The band gap of crystals that contain tin: a targeted search

Calculations with LDA in Quantum ESPRESSO are used to identify which of 11 crystals that contain tin has a band gap of 1.78 eV, within 0.09 eV. The candidates are treated one at a time. The calculations were performed on structures relaxed beforehand with r2SCAN. The following table gives the mean atomic mass of every candidate, which is known in advance.

```
candidate          structure  mean atomic mass (u)
ZnAl2SnN4                 Pm                  36.8
SiGe2SnO8                 Pm                  35.0
Si2Sn2SO7                 Cm                  36.5
HfSiGeSnO8              Cmm2                  43.8
Ba2TiSnO6             P4/mmm                  53.7
CsSnI3      cubic perovskite                 126.5
Si3Sn3N8                  Pm                  39.5
MnCo2Sn              Heusler                  72.9
Ni4Si3Sn                Pmm2                  54.7
WSnO5                     Cc                  54.6
SiGe5Sn2                P3m1                  78.6
```

For crystals that contain tin, earlier results indicate that the band gap is mostly smaller where the mean atomic mass is higher. The choice of the next candidate follows this. A first calculation for Ni4Si3Sn yields 0.00 eV. This is too low, so a crystal with a lower mean atomic mass is taken next: SiGe2SnO8, whose mean atomic mass is 35.0 u. It gives 1.79 eV. This identifies the crystal sought, after two runs.